For TaAsO4 (Pnna), we look for the share of As replaced by Sb giving a mean nearest-neighbour distance of 1.92 Å, accepting results within 0.01 Å. The calculations use PBE in the unnamed code. The permitted settings are fixed at 0, 25, 50, 75 and 100 %, and no other values can be requested.

A first calculation at 100 % returns 1.97 Å.

The first run used a setting at the end of the available range, and its result was too high. Only settings on one side therefore remain, and the next to try is 50 %, which gives 1.92 Å.

That is within the tolerance of the target value, and no further runs are needed.